### Finding the share of B replaced by Al that gives BP (zinc blende) a target shear modulus

At which share of B replaced by Al does the shear modulus of BP (zinc blende) come to 87 GPa, within 5 GPa? Calculations with PET-OMAD-S in UPET answer the question. For this question, the data set offers runs at 0, 33.3, 66.7 and 100 % and nowhere else.

A first run at 0 % returns 134 GPa. A value that is too high at the outermost setting leaves only one direction open. The search therefore tries 66.7 % next and obtains 57 GPa.

A linear estimate from the last two runs puts the target near 41 %. We run at 33.3 %, the closest setting available, and obtain 85 GPa. With this result inside the tolerance, the search is complete.